Finding the thickness of a film with (100) faces for a target density of states near the Fermi level in WO2 (rutile)

For WO2 (rutile), the density of states near the Fermi level depends on the thickness of a film with (100) faces. This search finds the thickness of a film with (100) faces that gives a density of states near the Fermi level of 0.382 states/eV per atom, within 0.002 states/eV per atom. The calculations are done with PBEsol in Quantum ESPRESSO. The available settings are limited to 5, 7.4, 9.9 and 12.4 Å.

The starting setting is 12.4 Å. The calculated value there is 0.334 states/eV per atom.

The first run used the setting at one end of the range, and its value is too low. Only settings on one side of it remain. The next run uses 7.4 Å. It gives 0.381 states/eV per atom. The result matches the target of 0.382 states/eV per atom within the tolerance. No further runs are needed.